# Screening crystals of two elements for a target band gap

Using PBEsol+D3(BJ) in SIESTA 5.4.2, candidates from 10 crystals of two elements are calculated one after another until one has a band gap of 6.45 eV, within 0.30 eV. The table lists the mean nearest-neighbour distance of every candidate, taken from earlier calculations.

```
candidate     structure  mean nearest-neighbour distance (Å)
CO2            P4_12_12                                 1.38
MgSe             P6_3mc                                 2.56
HgTe           wurtzite                                 2.80
Li2Se      antifluorite                                 2.54
SnO2             P6_222                                 1.96
SiO2             P3_121                                 1.63
SnC         zinc blende                                 2.18
MgTe          rock salt                                 2.93
Sn3N4            P6_3/m                                 2.04
MgF2           fluorite                                 2.13
```

Earlier results show a pattern for crystals of two elements. Those with a larger mean nearest-neighbour distance mostly have a smaller band gap, which guides the next pick. For SnO2, the first candidate, the result is 1.73 eV. Too low. Next comes CO2, with a smaller mean nearest-neighbour distance of 1.38 Å, giving 6.33 eV. That matches the target of 6.45 eV, so this is the crystal sought. The search ends after two runs.